# Finding the biaxial strain in the (100) plane that gives KTiSeO (Pmm2) the wanted strain normal to the plane

Question: at which biaxial strain in the (100) plane does KTiSeO (Pmm2) reach a strain normal to the plane of -0.360 %, to within 0.080 %? The answer comes from PBEsol calculations run in Quantum ESPRESSO 7.5. We only have calculations at -1.5, -0.75, +0.75 and +1.5 %, so those are the settings to choose from.

The first run, at -0.75 %, gives 0.393 %. So far the result is too high. We know that a crystal that is stretched in a plane usually gets thinner across it, so the search moves to +0.75 %. That run gives -0.356 %. It is within the tolerance, so the search is done after two runs.